### A target density of states near the Fermi level among crystals of space group Pnma

The task is to find which of 15 crystals of space group Pnma has a density of states near the Fermi level of 0.60 states/eV per atom, within 0.02 states/eV per atom. The density of states near the Fermi level is calculated with PBEsol in VASP, one candidate at a time. All crystal structures were first relaxed with a different method, namely PBE, and then used in these calculations.

The following table lists the known mean atomic mass of every candidate.

| candidate | mean atomic mass (u) |
|---|---|
| PtSi | 111.58 |
| WP | 107.41 |
| YNi | 73.80 |
| TiSi | 37.98 |
| VAs | 62.93 |
| PtGe | 133.86 |
| HfSi | 103.29 |
| ZrTe | 109.41 |
| FeB | 33.33 |
| PdGe | 89.53 |
| IrSi | 110.15 |
| CrP | 41.48 |
| MnP | 42.96 |
| ZrSi | 59.65 |
| PdSi | 67.25 |

Within crystals of space group Pnma, earlier results show a higher mean atomic mass mostly paired with a lower density of states near the Fermi level, and this is what guides the choice here.

The first candidate is ZrTe, whose density of states near the Fermi level comes out as 0.43 states/eV per atom. The value falls short, so we pick PdGe, whose mean atomic mass is lower at 89.53 u. It yields 0.28 states/eV per atom. Against expectation, PdGe ends up further from the target. The mean atomic mass is a guide, not a law, and the search continues. To bring the value up, we move to a lower mean atomic mass and take CrP, at 41.48 u. The calculation gives 0.89 states/eV per atom. By a linear estimate the target should lie at a mean atomic mass of about 64.32 u. No remaining candidate is closer than VAs, at 62.93 u, and its result is 0.61 states/eV per atom. This crystal is therefore the one we were looking for.